## Adjustment of the strain normal to the plane of AlGa2As2N (P3m1) by variation of biaxial strain in the (0001) plane

The target is a strain normal to the plane of −0.37 % ± 0.08 % for AlGa2As2N (P3m1). The biaxial strain in the (0001) plane is varied, and each setting is evaluated with PBE in Quantum ESPRESSO 7.5. The runs are restricted to the settings -1.5, -0.75, +0.75 and +1.5 %.

An initial calculation at +1.5 % resulted in −0.75 %.

Because a crystal that is stretched in a plane usually gets thinner across it, a result that is too low indicates on which side the next setting lies. +0.75 % was therefore run, giving −0.38 %.

The required value of −0.37 % is reproduced within the tolerance. No further settings were tried.